**Strain along [100] under uniaxial stress needed to reach a target density in Sc4InN5 (C2/m)**

The task is to find the strain along [100] under uniaxial stress at which Sc4InN5 (C2/m) has a density of 5.25 g/cm³, to within 0.01 g/cm³. The calculations use PBEsol in VASP. Calculations are available only at the following settings: -2, -1, 0, +1 and +2 %.

At 0 %, the starting point, the result is 5.28 g/cm³. The value so far is too high. Since stretching a crystal usually lowers its density, the next setting to try is +2 %, which gives 5.21 g/cm³.

From the last two runs, a linear estimate places the target at roughly +0.9 %. The next run is at +1 %, the closest available setting, and yields 5.25 g/cm³. That result is close enough to the target of 5.25 g/cm³, and no further runs are needed.